I search for the biaxial strain in the (001) plane that brings the minimum direct gap of CsF (rock salt) to 5.58 eV ± 0.01 eV, calculating with PBEsol in GPAW. Runs are available at 0, +1, +2 and +3 % and at no other settings.

Starting at 0 %, I get 5.63 eV. My first run used the setting at one end of the range, and its result came out too high. That leaves only settings on one side, so I ran +1 % next, which gives 5.59 eV. That is within the tolerance, so the search ends here.